## Matching a target lattice parameter a in TaB (Cmcm) through the share of Ta replaced by V

Which share of Ta replaced by V brings the lattice parameter a of TaB (Cmcm) to 3.1801 Å, give or take 0.0100 Å? The calculations below, done with PET-MAD-S 1.6 in UPET, settle it. Keep in mind that calculations could only be done for 0, 25, 50, 75 and 100 %.

A first run at 75 % yields 3.1101 Å. That is too low, and one run doesn't show which way to go, so the second run is at 25 %. It gives 3.2287 Å. A straight line through the last two runs reaches the target at about 45 %. The nearest available setting is 50 %, which gives 3.1737 Å. That matches 3.1801 Å within tolerance, so the search is done.